**Which of the crystals of two elements has the wanted transverse speed of sound**

The question is which of 10 crystals of two elements has a transverse speed of sound of 2.71 km/s, within 0.05 km/s. We calculate the transverse speed of sound one candidate at a time, with SevenNet-l3i5 in SevenNet 0.13.0.

Before choosing, we list the volume per atom of each candidate, which earlier calculations have already provided.

```json
[
  {"candidate": "Si3Sn5 (P3m1)", "volume per atom (Å³)": 29.593},
  {"candidate": "BaAl2 (cubic Laves)", "volume per atom (Å³)": 26.192},
  {"candidate": "MnSe (zinc blende)", "volume per atom (Å³)": 26.225},
  {"candidate": "LaSe (rock salt)", "volume per atom (Å³)": 28.436},
  {"candidate": "Th5Sn3 (P6_3/mcm)", "volume per atom (Å³)": 31.093},
  {"candidate": "TiO2 (P6_222)", "volume per atom (Å³)": 20.210},
  {"candidate": "MnB2 (P6/mmm)", "volume per atom (Å³)": 7.492},
  {"candidate": "Ni3Ir (Cu3Au type)", "volume per atom (Å³)": 11.648},
  {"candidate": "CoRh (WC type)", "volume per atom (Å³)": 12.554},
  {"candidate": "NaCl (rock salt)", "volume per atom (Å³)": 23.042}
]
```

Among crystals of two elements, a larger volume per atom has mostly gone with a lower transverse speed of sound in earlier results. We use this to decide which candidate to try.

For MnSe, the first candidate, the transverse speed of sound is 1.13 km/s. The result falls short of the target. Next comes Ni3Ir, with a smaller volume per atom of 11.648 Å³, and it gives 2.70 km/s. With this crystal the target of 2.71 km/s is met, and the search ends after two runs.